## Finding the strain along [001] under uniaxial stress that gives Sr2CuO4 (I4/mmm) a target transverse strain

Here I determine, with LDA calculations in VASP, the strain along [001] under uniaxial stress at which Sr2CuO4 (I4/mmm) has a transverse strain of -0.652 % within 0.080 %. Only the settings -3, -1.5, +1.5 and +3 % can be calculated here.

My first run is at -3 % and yields 0.824 %. The last result was too high. Since a crystal that is stretched in one direction usually shrinks across it, the target lies toward -1.5 %, and that run gave 0.392 %. A linear estimate gives about +2.1 %. The nearest setting to that is +1.5 %, where the result is -0.350 %. A straight line through the last two runs reaches the target at about +2.7 %. The nearest available setting is +3 %, which gives -0.685 %. This falls within the tolerance, so I ended the search.